## Tuning the lattice parameter c of GeSnTeSe (R3m) by share of Se replaced by S

At which share of Se replaced by S does the lattice parameter c of GeSnTeSe (R3m) reach 7.35 Å, within 0.01 Å? Calculations with PBEsol in the unnamed plane-wave code answer this. The settings available for runs are 0, 33.3, 66.7 and 100 %, and no others.

The search begins with a run at 0 %, which gives 7.38 Å. The first run sat at the edge of the available settings. Its value came out too high. All remaining candidates lie on one side, and 66.7 % is next. It yields 7.31 Å.

A straight line through the two latest points suggests 29 %. Running at 33.3 %, as close as the settings allow, gives 7.35 Å. This falls within the tolerance of the target value, 7.35 Å. The search ends after three runs.